### Finding the strain along [0001] under uniaxial stress that gives CuSnF6 (R-3) a target uniaxial stress

The target is a uniaxial stress of -0.48 GPa for CuSnF6 (R-3), with a tolerance of 0.10 GPa. We vary the strain along [0001] under uniaxial stress and compute each setting with PET-OMat-S in UPET. We restrict the calculations to the settings -2, -1, +1 and +2 %, since the setup admits no others.

At +2 %, the first calculation yields 1.17 GPa. The current value is too high. Since more stretching needs more tensile stress, the search moves to -1 %, which gives -0.50 GPa. That meets the tolerance, so no further run is needed.